At which share of O replaced by S does the lattice parameter b of MgZn4O5 (Imm2) reach 17.68 Å, within 0.20 Å? Calculations with r2SCAN in the unnamed code answer this. Only the settings 0, 40, 60, 80 and 100 % are available for the runs, so the answer has to be one of these.

At 0 %, the first calculation gives 16.10 Å. Next comes 40 %, which gives 17.33 Å. It is chosen because the first run, made at the extreme setting, gave a value that was too low, so only settings on the opposite side are left to try. A straight line through the last two runs reaches the target at about 51 %. The nearest available setting is 60 %, which gives 18.17 Å. Since 40 % and 60 % are neighbouring settings whose results enclose the target of 17.68 Å, and neither result falls within the tolerance, no available setting meets the target. We report 40 %, which comes closest with 17.33 Å. A straight line between the two results puts the target at about 48 %.